Finding the share of As replaced by P that gives CdAs2 (I4_122) a chosen lattice parameter c

We look for the share of As replaced by P that brings the lattice parameter c of CdAs2 (I4_122) to 4.65 Å, within 0.01 Å, using r2SCAN calculations in VASP. The accessible settings are limited to 0, 25, 50, 75 and 100 %.

The first run, at 50 %, gives 4.60 Å. This is too low, and one run does not show which way to go. A second run at 100 % gives 4.48 Å.

A linear estimate from the last two runs gives about 29 %. The next run uses the nearest setting, 25 %, and gives 4.65 Å. That is within the tolerance. The search stops here, after three runs.